Selecting from crystals of space group Cm by band gap

The task is to find, among 10 crystals of space group Cm, a crystal with a band gap of 1.11 eV within 0.08 eV. We use PBEsol in Quantum ESPRESSO 7.5 and treat the candidates one by one. The following table gives, for every candidate, the formation energy known from earlier calculations.

```json
[
  {"candidate": "In3Cu5O4", "formation energy (eV/atom)": -0.445},
  {"candidate": "MnCoPt2B2", "formation energy (eV/atom)": -0.159},
  {"candidate": "Cr5Te3S5", "formation energy (eV/atom)": -0.454},
  {"candidate": "Co3RuSi2Ge2", "formation energy (eV/atom)": -0.382},
  {"candidate": "ZrSnPb2O6", "formation energy (eV/atom)": -1.986},
  {"candidate": "Al2InBN4", "formation energy (eV/atom)": -0.776},
  {"candidate": "Cd3HgS4", "formation energy (eV/atom)": -0.514},
  {"candidate": "YSc5GaN7", "formation energy (eV/atom)": -1.736},
  {"candidate": "AlGa2AsP2", "formation energy (eV/atom)": -0.422},
  {"candidate": "YSc3B2N6", "formation energy (eV/atom)": -1.338}
]
```

The choice of the next candidate follows a trend seen in earlier results for crystals of space group Cm: a higher formation energy mostly comes with a smaller band gap.

We begin with In3Cu5O4, which gives 0.00 eV. Too low a value calls for a lower formation energy. With -0.776 eV/atom, Al2InBN4 fits, and its calculation yields 1.79 eV. From a linear estimate through the last two points, the target requires a formation energy near -0.650 eV/atom. The nearest remaining candidate is Cd3HgS4, at -0.514 eV/atom, which gives 0.56 eV. After three runs, the search ends without a match. The results so far, together with the rule that guides the search, place the wanted crystal at a formation energy between -0.776 eV/atom and -0.514 eV/atom, but none of the untried candidates falls in that range. The closest result belongs to Cd3HgS4, at 0.56 eV.